**Which of the crystals of space group P4/mmm has the wanted basal-plane phonon-limited resistivity at 300 K**

Here the question is which of 11 crystals of space group P4/mmm gives a basal-plane phonon-limited resistivity at 300 K of 4.2 μΩ cm. A deviation of 0.8 μΩ cm is allowed. The basal-plane phonon-limited resistivity at 300 K is calculated candidate by candidate, using r2SCAN in the unnamed code. Each candidate's Drude plasma energy comes from an earlier calculation. The table gathers these values.

| candidate | Drude plasma energy (eV) |
|---|---|
| AlGaIr2 | 4.6 |
| Al3Co2Ag | 4.3 |
| HfTiC2 | 3.6 |
| TaNb2Mo3 | 7.8 |
| Y3Zn2Au | 3.8 |
| In4NiAu | 7.1 |
| Nb3In | 3.9 |
| NbCo2Rh | 4.8 |
| TaMo3 | 7.5 |
| TiAl2Rh | 4.9 |
| NbNi2Rh | 2.9 |

Among crystals of space group P4/mmm, a higher Drude plasma energy mostly goes with a lower basal-plane phonon-limited resistivity at 300 K. Earlier results show this. We use it to pick the next candidate. The first calculation is for HfTiC2. It gives a basal-plane phonon-limited resistivity at 300 K of 19.0 μΩ cm. Too high. The next candidate needs a higher Drude plasma energy. That is TiAl2Rh, at 4.9 eV. Its result is 20.2 μΩ cm. This step went the wrong way. TiAl2Rh was chosen for its Drude plasma energy, but the result moved away. The Drude plasma energy alone does not decide. The search continues. Since the value exceeds the target, the search moves to a higher Drude plasma energy and takes TaMo3 (7.5 eV). Its result is 4.6 μΩ cm. This crystal meets the target of 4.2 μΩ cm. The search is complete.